The question is which of 15 crystals that contain bromine has a maximum zone-centre phonon frequency without LO shift of 224.4 cm⁻¹, within 20.0 cm⁻¹. The maximum zone-centre phonon frequency without LO shift is calculated with PBEsol in Quantum ESPRESSO, one candidate at a time. Previous calculations provide the mean nearest-neighbour distance for all candidates, as follows:

| candidate | structure | mean nearest-neighbour distance (Å) |
|---|---|---|
| Cu2HgBr4 | I-42m | 2.452 |
| PbBr2 | rutile | 2.998 |
| BaBr2 | Pnma | 3.243 |
| Ag3BrCl2 | I4/mmm | 2.699 |
| Cs2BrF | P4/mbm | 3.038 |
| KHBr2 | I4/mcm | 2.127 |
| Ba2BrN | R-3m | 2.935 |
| RbBr | rock salt | 3.421 |
| Rb2PtBr6 | Fm-3m | 2.739 |
| Cs2PdBr6 | Fm-3m | 2.759 |
| Tl2BrCl | R-3m | 3.195 |
| Cu3BrCl2 | I4/mmm | 2.449 |
| ScV2BrN2 | P-6m2 | 2.087 |
| RbCdBr3 | cubic perovskite | 2.957 |
| Tl3SbBr6 | Fm-3m | 3.046 |

In earlier results for crystals that contain bromine, the maximum zone-centre phonon frequency without LO shift was mostly lower where the mean nearest-neighbour distance was larger. I took this as the guide for the search.

The first candidate is ScV2BrN2, with a maximum zone-centre phonon frequency without LO shift of 532.4 cm⁻¹. Since the value is too high, the next choice is Ag3BrCl2, whose mean nearest-neighbour distance is larger at 2.699 Å. The result is 181.7 cm⁻¹. The result is below the target, so I took Cu2HgBr4, with a smaller mean nearest-neighbour distance of 2.452 Å. It gives 175.6 cm⁻¹. Against the rule of thumb, Cu2HgBr4 moved the value away from the target. The mean nearest-neighbour distance evidently does not decide alone. I continued from there. Since the value is too low, the next choice is Cu3BrCl2, whose mean nearest-neighbour distance is smaller at 2.449 Å. The result is 210.8 cm⁻¹. This is the crystal in question. The search is finished after four runs.